The question is which of 10 crystals of space group R-3m has a Debye temperature of 554.18 K, within 10.00 K. I calculate the Debye temperature with MACE-MPA-0 in MACE 0.3.16, one candidate at a time. Here is the volume per atom for each candidate, as known from earlier calculations.

| candidate | volume per atom (Å³) |
|---|---|
| Zr2TiNb2N5 | 11.181 |
| In4AsP3 | 21.667 |
| CoPt | 13.709 |
| KSbO2 | 17.320 |
| Nb2FePt3 | 16.003 |
| Ni3RuSi8 | 13.877 |
| Sn2Se3S | 26.922 |
| Ge3Sn3N8 | 11.824 |
| CsCrS2 | 22.911 |
| LaNd3Zr4O14 | 14.378 |

The choice follows a trend from earlier results for crystals of space group R-3m: a larger volume per atom mostly comes with a lower Debye temperature.

CsCrS2 goes first, at 301.48 K. The value is too low. Next is Ge3Sn3N8, with a smaller volume per atom of 11.824 Å³, and it gives 559.19 K. This lies within the tolerance, so the search ends with this crystal after two runs.